# The share of Ge replaced by C at which Si5Ge6Sn (Pm) reaches a given maximum zone-centre vibration frequency

Question: at which share of Ge replaced by C does the maximum zone-centre vibration frequency of Si5Ge6Sn (Pm) reach 890 cm⁻¹, within 20 cm⁻¹? Calculations with PBEsol in the unnamed plane-wave code answer it. Only the following settings are available: 0, 16.7, 50, 83.3 and 100 %.

The search begins at 50 %, with a result of 790 cm⁻¹. A second run is needed to find the direction, since the value is too low. At 83.3 % it gives 792 cm⁻¹. The step was in the right direction. It was too small. At 100 % the value is 881 cm⁻¹. This lies within the tolerance. The search ends.